### Crystals that contain arsenic: selection by maximum zone-centre phonon frequency without LO shift

Objective: a maximum zone-centre phonon frequency without LO shift of 370.7 cm⁻¹ ± 5.0 cm⁻¹ among 11 crystals that contain arsenic. Method: PBE+D3(BJ) in GPAW 26.7.0, one candidate per run.

Earlier calculations give the following values of mean nearest-neighbour distance for the candidates.

| candidate | mean nearest-neighbour distance (Å) |
|---|---|
| Cd2AsBr (R3m) | 2.636 |
| Ca2ZnAs2 (I4/mmm) | 2.546 |
| RhAsI (P3m1) | 2.556 |
| BiAsTeSe2 (R3m) | 2.804 |
| MoAsBr (R3m) | 2.566 |
| ZnCdAsBr (R3m) | 2.505 |
| GaAs (wurtzite) | 2.466 |
| GaInAs2 (R3m) | 2.514 |
| Cd2AsCl (R3m) | 2.612 |
| Al3SbAs2 (I-4m2) | 2.503 |
| WAs2 (I4/mmm) | 2.656 |

Earlier results for crystals that contain arsenic show that those with a larger mean nearest-neighbour distance mostly have a lower maximum zone-centre phonon frequency without LO shift. This guides the choice of candidates.

WAs2 is calculated first and gives 210.3 cm⁻¹. Too low. Moving to a smaller mean nearest-neighbour distance, Al3SbAs2 (2.503 Å) is calculated and yields 371.1 cm⁻¹. This is the crystal that was looked for, and the search ends.